A series of PBEsol calculations in VASP 6.6.1 was undertaken to establish the biaxial strain in the (0001) plane at which the volume per atom of CaZnCdO3 (P3m1) lies within 0.03 Å³ of 14.87 Å³. The runs are restricted to -4.5, -3, -1.5 and 0 %, and no other settings are available.

The initial run was made at 0 % and produced 15.10 Å³. It is established that stretching a crystal usually gives it more volume. Given that the value so far is too high, the next setting to examine is -1.5 %, and its result is 14.89 Å³. The search is therefore complete, having required two runs in total.